The aim is to find, among 11 crystals of two elements, one whose Debye temperature is 137 K to within 20 K. Each candidate is calculated in turn with PBEsol+D3(BJ), using SIESTA 5.4.2.

Below is the mean nearest-neighbour distance of each candidate, as found in earlier calculations.

```
candidate,structure,mean nearest-neighbour distance (Å)
HgTe,wurtzite,2.798
CdTe,wurtzite,2.783
InP,wurtzite,2.536
InAs,zinc blende,2.627
Al2O3,R-3c,1.857
GeO2,rutile,1.898
MgSe,rock salt,2.709
GaAs,wurtzite,2.443
GaP,wurtzite,2.347
GeC,wurtzite,1.974
ZnTe,wurtzite,2.623
```

For crystals of two elements, earlier calculations suggest that the mean nearest-neighbour distance and the Debye temperature tend to move in opposite directions: a larger mean nearest-neighbour distance mostly means a lower Debye temperature. That guides which candidate to try.

We start with GaAs, which gives a Debye temperature of 329 K. The value lies above the target, and MgSe, whose mean nearest-neighbour distance of 2.709 Å is larger, is tried next. The result is 417 K. With MgSe, the result went the wrong way despite the rule of thumb. The mean nearest-neighbour distance is not the whole story, but we continue. Being too high, this points towards a larger mean nearest-neighbour distance. The candidate HgTe, with a mean nearest-neighbour distance of 2.798 Å, gives 120 K. That fits the target of 137 K, so this crystal is the answer.